# Search over pressure for a given band gap of ScGe2SbTe5 (P3m1)

Aim: find the pressure at which the band gap of ScGe2SbTe5 (P3m1) reaches 0.36 eV, within 0.01 eV. Calculations with LDA in GPAW 26.7.0 answer this. Before these calculations, the structures had been relaxed with r2SCAN+rVV10. Runs are possible only at 0, 1, 2 and 3 GPa.

Start at 0 GPa. The run gives 0.45 eV.

Run 1 was at an end of the available range. The value was too high. The search continues on the one remaining side. Setting 2 GPa gives 0.36 eV.

The target 0.36 eV is met within the tolerance. The search ends here.